## Finding the biaxial strain in the (001) plane that gives Hf3Ti2TaN6 (C2/m) a chosen volume per atom

The biaxial strain in the (001) plane is varied until the volume per atom of Hf3Ti2TaN6 (C2/m), calculated with r2SCAN in VASP, lies within 0.03 Å³ of 10.35 Å³. Calculations are available only at -4.5, -3, -1.5 and 0 %.

The first run, at 0 %, gives 10.78 Å³. So far the result is too high, and stretching a crystal usually gives it more volume. The search therefore continues with −1.5 %, giving 10.57 Å³.

A straight line through the last two runs reaches the target at about −3.1 %. The nearest available setting, −3 %, gives 10.37 Å³. That is close enough to 10.35 Å³. The search needed three runs in all.